The question considered is which pressure brings the volume per atom of YSe (rock salt) to 23.0 Å³, with a tolerance of 0.1 Å³. It is answered by SevenNet-0 calculations in SevenNet. Results exist for the settings 0, 1.5, 3 and 4.5 GPa only. Intermediate settings were not computed.

A first calculation at 0 GPa gives 24.1 Å³. As pressure lowers the volume per atom, and the value obtained so far was too high, the search continued with 1.5 GPa. The result was 23.7 Å³.

From the last two points, a linear estimate puts the target at roughly 4.1 GPa. The nearest setting is 4.5 GPa, where the result is 23.0 Å³. As the result falls within the tolerance, the search is complete.